Calculations in Quantum ESPRESSO 7.5 with PBEsol are used here. They should find the shear strain between [100] and [001] at which Al2GaAs2P (Imm2) reaches a mean nearest-neighbour distance of 2.388 Å, within 0.001 Å. We may pick from 0, +2.25, +4.5 and +6.75 %. No other setting can be run.

The search begins at 0 %, with a result of 2.396 Å. Because the first run sat at the end of the range and came out too high, only one side can be searched. +4.5 % is tried next. It yields 2.386 Å. Between 0 % and +4.5 % the target is crossed. So the next run is at +2.25 %. It gives 2.391 Å. Between +2.25 % and +4.5 % lies the target, 2.388 Å. These two settings are neighbours. Yet neither result is within the tolerance. The nearer one is +4.5 %, giving 2.386 Å. Drawing a straight line between them, the target is reached at about +3.6 %.